The question here is which share of P replaced by As brings the mean nearest-neighbour distance of Y3ZnTlP4 (P-43m) to 2.658 Å within 0.003 Å, and we address it with PET-OMat-S in UPET 0.3.1. Because the runs could be performed only at 0, 25, 50, 75 and 100 %, the search for the wanted value is restricted to these settings.

At 75 %, the initial run gives 2.680 Å.
The result lies above the target, and with only one run the direction is unknown, so a second run follows at 100 %, giving 2.738 Å.
Reversing direction after the last step moved away from the target, a run at 50 % gives 2.667 Å.
The direction was right, the distance not yet sufficient, so the next run at 25 % gives 2.652 Å.
No setting reached the target. The neighbouring settings 25 % and 50 % bracket 2.658 Å, but neither result falls within the tolerance. The closer of the two is 25 %, at 2.652 Å, and a straight line between the two results reaches the target at about 35 %.